# The lattice parameter b of CrFeB8 (C2/m) as a function of pressure

For CrFeB8 (C2/m), we search for the pressure that gives a lattice parameter b of 2.944 Å within 0.002 Å. The runs use PBE in VASP. Calculations are available only at 0, 2, 4 and 8 GPa.

Run one uses 0 GPa and gives 2.952 Å.

So far the value is too high. The next setting is 4 GPa, chosen because pressure usually shortens the lattice parameters. It gives 2.936 Å.

The last two runs suggest, by a straight line, about 2.0 GPa. The closest setting we can use is 2 GPa. It yields 2.944 Å.

It matches the target of 2.944 Å within the tolerance. No further runs are needed.